The question is which of 13 films that contain arsenic has an electron affinity of 4.34 eV, within 0.05 eV. It is answered by calculating the electron affinity of the candidates one by one, with HSE06 in VASP. A different method, PBEsol, had been used to relax the crystal structures before these calculations were made. Earlier calculations have provided the band gap of all candidates. They are collected in the following table.

| candidate | crystal structure | film | band gap (eV) |
|---|---|---|---|
| Al2GaAs3(100) | Imm2 | 4.0 Å | 2.570 |
| GaTlAsP(11-20) | R3m | 6.2 Å | 0.954 |
| GaInAs2(11-20) | P3m1 | 10.3 Å | 1.646 |
| Al4AsP3(11-20) | R3m | 7.8 Å | 1.994 |
| Ga5Sb3As2(100) | – | 8 Å, As at the surface | 1.353 |
| ZnSnAs2(110) | I-42d | 6.2 Å | 0.468 |
| GaAlAs2(11-20) | P3m1 | 10.0 Å | 1.952 |
| Mg2AsCl(11-20) | R3m | 4.4 Å | 2.382 |
| Mg5Si5Bi2As8(11-20) | – | 10 Å, Bi at the surface | 0.729 |
| In4SbAsP2(11-20) | – | 9 Å, As at the surface | 1.534 |
| LiBeAs(100) | P4/nmm | 11.2 Å | 1.845 |
| In3SbAsP(100) | Imm2 | 10.9 Å | 1.191 |
| BAs(110) | – | 12 Å, As at the surface | 0.875 |

The choice of candidates can be guided by earlier results for films that contain arsenic. In those, the electron affinity was mostly smaller when the band gap was larger.

The calculation is first made for In4SbAsP2(11-20), giving 3.82 eV. The value is too low. The next candidate is therefore GaTlAsP(11-20), whose band gap of 0.954 eV is smaller, and 4.40 eV is found for it. The value is too high. The next candidate is therefore In3SbAsP(100), whose band gap of 1.191 eV is larger, and 3.84 eV is found for it. The search ends without a match. From the results obtained so far and the rule used to guide the search, the wanted crystal is expected to have a band gap between 0.954 eV and 1.191 eV, but none of the untried candidates falls in that range. The closest result, 4.40 eV, was obtained for GaTlAsP(11-20).